Setting the mean nearest-neighbour distance of Ba2TaBiO6 (R-3) by biaxial strain in the (0001) plane

For Ba2TaBiO6 (R-3), we look for the biaxial strain in the (0001) plane that brings the mean nearest-neighbour distance to 2.1868 Å, to within 0.0010 Å, using PET-OMAD-S calculations in UPET 0.3.1. Runs can be done only at -1, 0, +1 and +2 %, and at no other settings.

First up is 0 %, giving 2.1670 Å. The current value is too low. It is known that stretching a crystal usually moves its atoms apart, so +1 % is the sensible next setting. It gives 2.1767 Å.

Using a straight line through the two latest runs, the estimate is about +2.0 %. The nearest setting available is +2 %. Result: 2.1871 Å. This result is within tolerance, and the search is done.